Runs with r2SCAN+D3(BJ) in VASP are used to determine the strain along [010] under uniaxial stress at which BiSBr (Pnma) has a band gap of 2.22 eV, within 0.01 eV. Runs can be carried out at 0, +0.75, +1.5 and +2.25 %, and nowhere in between.

A first run at 0 % yields 2.29 eV. With the first result too high at an end of the range, only one side of the settings was left to try. Setting +0.75 % came next and yielded 2.25 eV.

A linear estimate from the last two runs puts the target at roughly +1.31 %. The closest setting available is +1.5 %, and it gives 2.22 eV. The run at +1.5 % gives 2.22 eV, which meets the target of 2.22 eV. This took three runs in all.